### Search among tantalum-doped crystals that contain molybdenum for a set change in volume per atom

Using UPET 0.3.1 with PET-OMAD-S, candidates among 11 tantalum-doped crystals that contain molybdenum are calculated one by one until one has a change in volume per atom of −0.930 %, within 0.040 %. Known distance to the site's neighbours values for the candidates, from earlier calculations:

| candidate | crystal structure | defect | mean distance to neighbours (Å) |
|---|---|---|---|
| WMoO6 | P4/nmm | Ta-doped, cell of 32 atoms | 1.925 |
| ReMoO6 | P4mm | Ta-doped, cell of 32 atoms | 1.952 |
| NbMoB4 | P6/mmm | Ta-doped, cell of 24 atoms | 2.414 |
| NbMoN2 | P-6m2 | Ta-doped, cell of 32 atoms | 2.193 |
| Li2ZrMoO6 | R3 | Ta-doped, cell of 40 atoms | 1.996 |
| ZrHfMo4 | F-43m | Ta-doped, cell of 24 atoms | 3.121 |
| WMoSi4 | P2 | Ta-doped, cell of 36 atoms | 2.635 |
| WMo2Si6 | C222 | Ta-doped, cell of 36 atoms | 2.632 |
| TiNb3Mo2C3 | P3m1 | Ta-doped, cell of 36 atoms | 2.157 |
| LiInMo3O8 | P3m1 | Ta-doped, cell of 26 atoms | 2.035 |
| IrMo3 | P4_2/mmc | Ta-doped, −1.2% biaxial strain in the (001) plane, cell of 32 atoms | 2.867 |

Among tantalum-doped crystals that contain molybdenum, a larger distance to the site's neighbours mostly goes with a smaller change in volume per atom, according to earlier results. The choice follows this.

Beginning with Ta-doped NbMoN2 gives 0.004 %. Since the value is too high, a crystal with a larger distance to the site's neighbours is chosen next. This is Ta-doped WMoSi4, with 2.635 Å, and it gives 0.596 %. The result for Ta-doped WMoSi4 moved away from the target, against the rule of thumb. So the distance to the site's neighbours is not all that counts. Since the value is too high, a crystal with a larger distance to the site's neighbours is chosen next. This is Ta-doped ZrHfMo4, with 3.121 Å, and it gives −0.932 %. It meets the target of −0.930 %. This is the crystal sought.